The question addressed by these MACE-MPA-0+D3(BJ) calculations in MACE is at which biaxial strain in the (0001) plane the density of SnSe2 (CdI2 type) equals 5.877 g/cm³, within a tolerance of 0.020 g/cm³. Only the settings -2, -1, 0, +1 and +2 % were available for the runs.

The first run, at -1 %, gives 6.025 g/cm³.

At this point the result is too high. It is known that stretching a crystal usually lowers its density. This points the search toward +1 %, where the value is 5.873 g/cm³. After two runs, the target is reached: +1 % gives 5.873 g/cm³, close enough to 5.877 g/cm³.